Looking among crystals that contain zinc for a set band gap

One at a time, 11 crystals that contain zinc are calculated with MS2 in VASP until one has a band gap of 1.54 eV, within 0.10 eV. Relaxation of the structures was done first, with PBE.

Below are the candidates and their already known mean atomic mass.

\begin{tabular}{lr}
\hline
candidate & mean atomic mass (u) \\
\hline
ZnTe (zinc blende) & 96.49 \\
ZnSnAs2 (P-4m2) & 83.48 \\
Zn2GeSnO6 (R3) & 41.81 \\
La2Ti3ZnO10 (I-4m2) & 40.42 \\
MgZnO2 (P3m1) & 30.42 \\
Mg2Zn4SeS5 (P3m1) & 45.78 \\
Zn2SeS (P-4m2) & 60.45 \\
ZnS (zinc blende) & 48.72 \\
ZnSe (zinc blende) & 72.18 \\
Sr2ZnPdSi6 (Cm) & 51.55 \\
TiZn (CsCl type) & 56.62 \\
\hline
\end{tabular}

For crystals that contain zinc, earlier results link a higher mean atomic mass with a smaller band gap in most cases. That trend steers the choice of candidate.

For TiZn, the first candidate, the band gap is 0.00 eV.

Since the value is too low, MgZnO2 is chosen for its lower mean atomic mass of 30.42 u. Its result is 1.59 eV.

The crystal matches the target of 1.54 eV, so no further crystals need checking.